Goal: among 14 sheets that contain germanium, find one with a minimum direct gap of 1.291 eV, within 0.040 eV. Minimum direct gap is calculated one candidate at a time with LDA in SIESTA. Mean nearest-neighbour distance of the candidates, from earlier calculations:

```
candidate           form  mean nearest-neighbour distance (Å)
CdGe5O6     single layer                               1.9888
GeSn2Se3S3  single layer                               2.5489
ZnGeBr6     single layer                               2.5115
GeSnSe2S2       2 layers                               2.5251
Ge2Bi2Se5       2 layers                               2.8240
GeAs            2 layers                               2.4580
GeSb2Te2S2  single layer                               2.7805
GaGeTe          2 layers                               2.4977
GeTe        single layer                               2.7221
GeSnSe4     single layer                               2.6058
ScGe2SbSe5  single layer                               2.7334
Sc2Ge2S5    single layer                               2.5649
ScGeBiTe4   single layer                               2.9307
GeS         single layer                               2.3900
```

For sheets that contain germanium, a larger mean nearest-neighbour distance has mostly gone with a smaller minimum direct gap in earlier results. That trend steers the selection.

1. First candidate: GeSnSe2S2. Minimum direct gap: 0.364 eV.
2. Result too low. Next candidate CdGe5O6, mean nearest-neighbour distance 1.9888 Å, smaller than before. Result 1.440 eV.
3. The result is above target, so GeAs, with a larger mean nearest-neighbour distance of 2.4580 Å, is next. It gives 0.910 eV.
4. This lies below the target. A crystal with a smaller mean nearest-neighbour distance is tried next: GeS, at 2.3900 Å. The result is 1.260 eV.

Target met. This crystal ends the search after four runs.